**SrTi2PbO6 (P4/mmm): density against pressure**

At which pressure does SrTi2PbO6 (P4/mmm) have a density of 6.89 g/cm³, within 0.01 g/cm³? To be answered by PBEsol calculations in Quantum ESPRESSO 7.5. Runs are available only at 0, 2, 4 and 6 GPa.

Start at 0 GPa. Result: 6.78 g/cm³. 2 GPa was chosen next because pressure raises the density and the value so far is too low. It gives 6.85 g/cm³. From a linear fit to the last two runs, target near 3.1 GPa. Closest setting 4 GPa gives 6.91 g/cm³. Between 2 GPa and 4 GPa, which are neighbours among the available settings, the result passes 6.89 g/cm³, but neither run is within tolerance. Best available: 4 GPa, 6.91 g/cm³. Estimated crossing by linear interpolation: about 3.3 GPa.